For HfO2 (Pca2_1), we searched for the share of Hf replaced by Zr that brings the lattice parameter a to 5.296 Å, allowing a deviation of 0.003 Å, using PBE as implemented in VASP. Runs are available at 0, 25, 50, 75 and 100 % and at no other settings.

Beginning at 100 %, we find 5.324 Å. Because the first run was already at a limit of the range and came out too high, the remaining choices all fall on one side. 50 % was next in line and produced 5.295 Å. This is within the tolerance of the target value, so the search ends here after two runs.